This search determines the biaxial strain in the (111) plane that gives SiC (zinc blende) a mean nearest-neighbour distance of 1.8791 Å within 0.0010 Å. Each run is a PBEsol calculation in GPAW 26.7.0. No runs can be made at settings other than -1, -0.5, 0, +0.5 and +1 %.

The first run, at +0.5 %, gives 1.8908 Å.

The last result is too high. Given that stretching a crystal usually moves its atoms apart, the search moves to -0.5 %. This setting yields 1.8828 Å.

The linear estimate from the last two runs is about -0.96 %. The closest setting that can be run is -1 %, and it gives 1.8759 Å.

The results for -1 % and -0.5 % enclose 1.8791 Å, yet both fall outside the tolerance, and these two settings are neighbours. The best available result is therefore 1.8759 Å, from -1 %. On a straight line between the two, the target is reached at about -0.77 %.